A computational search of crystals of space group I-42m that contain oxygen for a specified volume per atom

We search 9 crystals of space group I-42m that contain oxygen for one with a volume per atom of 11.822 Å³ to within 0.070 Å³, computing each candidate in turn with SevenNet-l3i5 in SevenNet.

Each candidate's mean atomic mass, known in advance, is given in the table.

| candidate | mean atomic mass (u) |
|---|---|
| HfSn3O8 | 55.22 |
| SrTiAl2O6 | 28.54 |
| NaScTi2O6 | 25.97 |
| CaTiAl2O6 | 23.79 |
| NaScSn2O6 | 40.14 |
| LaAl2BiO6 | 49.78 |
| LiScRu2O6 | 35.00 |
| BaTiAl2O6 | 33.52 |
| Cu2SiO4 | 31.31 |

Earlier results for crystals of space group I-42m that contain oxygen show that a higher mean atomic mass mostly goes with a larger volume per atom, which guides the choice of candidates.

The first candidate is SrTiAl2O6, with a volume per atom of 10.169 Å³. To raise the result, the search moves to a higher mean atomic mass with HfSn3O8 (55.22 u), which gives 11.810 Å³. With the target of 11.822 Å³ met, this crystal is the one sought, found after two runs.